Here we search for the share of Hf replaced by Zr at which the lattice parameter c of HfS2 (CdI2 type) equals 6.0251 Å to within 0.0009 Å, using HSE06+D3 in VASP. The workflow supports runs at 0, 25, 50, 75 and 100 % and at no other settings.

The starting point is 75 %, with a result of 6.0112 Å. This is below the target, and one point is not enough to show which way to move. A second run at 50 % gives 6.0158 Å. That moved in the right direction, though not far enough. The next run is at 25 %, further on, and gives 6.0205 Å. The linear estimate from the last two runs is about 1 %. The nearest setting we can use is 0 %, and it gives 6.0252 Å. This is close enough to the target of 6.0251 Å, and the search ends after four runs.